Which of the crystals that contain hydrogen reaches a target band gap

Candidates from a set of 11 crystals that contain hydrogen are calculated one at a time with LDA in Quantum ESPRESSO, until one shows a band gap of 2.12 eV within 0.30 eV.

We collect the formation energy of the candidates, taken from earlier calculations, in the following table.

| candidate | structure | formation energy (eV/atom) |
|---|---|---|
| LiSrH3 | cubic perovskite | −0.6880 |
| Zn4AsPH2O10 | P1 | −1.7958 |
| LaH2 | fluorite | −0.7683 |
| Sr3Ga3SiGe2H3 | R3 | −0.5796 |
| KHF2 | I4/mcm | −2.5157 |
| SrGa2H2 | P-3m1 | −0.5594 |
| Zn2PHO5 | P-1 | −2.0431 |
| CsHF2 | I4/mcm | −2.5071 |
| CsKH2F4 | I422 | −2.4797 |
| LiPbH3 | cubic perovskite | 0.0568 |
| MgHF | half-Heusler | −1.9381 |

The choice follows a trend from earlier results for crystals that contain hydrogen: those with a higher formation energy mostly show a smaller band gap.

1. Starting with KHF2, we find a band gap of 7.23 eV.
2. Being above the target, this points to a crystal with a higher formation energy, and LaH2, at −0.7683 eV/atom, yields 0.00 eV.
3. Being below the target, this points to a crystal with a lower formation energy, and Zn4AsPH2O10, at −1.7958 eV/atom, yields 2.80 eV.

Search terminated without result. From the results so far and the search rule, the sought crystal should have a formation energy between −1.7958 eV/atom and −0.7683 eV/atom. None of the untried candidates falls in this interval. Closest value obtained: 2.80 eV, for Zn4AsPH2O10.